**HfCoNiSi2 (I-4m2): biaxial strain in the (001) plane required for a given density of states near the Fermi level**

For HfCoNiSi2 (I-4m2), which biaxial strain in the (001) plane gives a density of states near the Fermi level of 0.795 states/eV per atom within 0.008 states/eV per atom? Calculations with PBEsol in GPAW decide. Restriction: the setting is limited to -2.4, -1.2, 0, +1.2 and +2.4 %.

Run 1 (+2.4 %): 0.825 states/eV per atom. Since the first run already sat at an end of the range and came out too high, every remaining candidate lies on one side of it. Next: 0 %. Result: 0.749 states/eV per atom.

Estimate (straight line, last two runs): +1.5 %. Available setting closest to it: +1.2 %, with 0.794 states/eV per atom. The target is 0.795 states/eV per atom, and this result is within the tolerance. Total: three runs.